# What pressure gives PbS (CsCl type) the wanted density

For PbS (CsCl type) I look for the pressure that brings the density to 8.66 g/cm³, give or take 0.03 g/cm³, using r2SCAN+D3(BJ) in GPAW. I can only run the calculations at 0, 1.5, 3 and 6 GPa.

At 3 GPa the first run gives 8.83 g/cm³. The last result is too high, and pressure raises the density. I therefore chose 1.5 GPa as the next setting. Result: 8.65 g/cm³. Close enough to 8.66 g/cm³. I stop the search after two runs. Interpolated between the runs, the value would be exactly 8.66 g/cm³ at roughly 1.58 GPa.